Among 12 crystals that contain tin, we are looking for one with a formation energy of -0.580 eV/atom, within 0.080 eV/atom. We compute the formation energy for one crystal after another, using r2SCAN+rVV10 in the unnamed plane-wave code.

Each candidate's volume per atom is already known from earlier calculations, and the table collects them:

```json
[
  {"candidate": "MgSn5O6", "structure": "Pmm2", "volume per atom (Å³)": 17.1},
  {"candidate": "GeSn3O4", "structure": "P4mm", "volume per atom (Å³)": 16.3},
  {"candidate": "SiSnPb2P4", "structure": "I-4", "volume per atom (Å³)": 24.4},
  {"candidate": "Sn2SeS3", "structure": "P-3m1", "volume per atom (Å³)": 23.9},
  {"candidate": "SnPbSeS", "structure": "R3m", "volume per atom (Å³)": 26.6},
  {"candidate": "CdSnS2", "structure": "P-6m2", "volume per atom (Å³)": 30.9},
  {"candidate": "SnPS3", "structure": "Pc", "volume per atom (Å³)": 23.4},
  {"candidate": "TiZn2SnO6", "structure": "R3", "volume per atom (Å³)": 10.8},
  {"candidate": "CuAgPdSn", "structure": "Pmmm", "volume per atom (Å³)": 16.0},
  {"candidate": "ZrSn2Pb3O9", "structure": "P-3m1", "volume per atom (Å³)": 13.7},
  {"candidate": "NbSn3S8", "structure": "P-3m1", "volume per atom (Å³)": 22.7},
  {"candidate": "TiTl4SnF12", "structure": "P-3m1", "volume per atom (Å³)": 15.9}
]
```

Earlier results give a useful rule for crystals that contain tin: where the volume per atom is larger, the formation energy is mostly higher as well. We let this guide the choice.

Our first choice is GeSn3O4, and we get -1.339 eV/atom.

This is below the target. The next crystal is NbSn3S8, whose volume per atom of 22.7 Å³ is larger. It gives -0.700 eV/atom.

If we draw a straight line through the last two points, the target sits near a volume per atom of 23.9 Å³. The nearest remaining candidate is Sn2SeS3, at 23.9 Å³, which gives -0.555 eV/atom.

That matches the target of -0.580 eV/atom, and we can stop after three runs.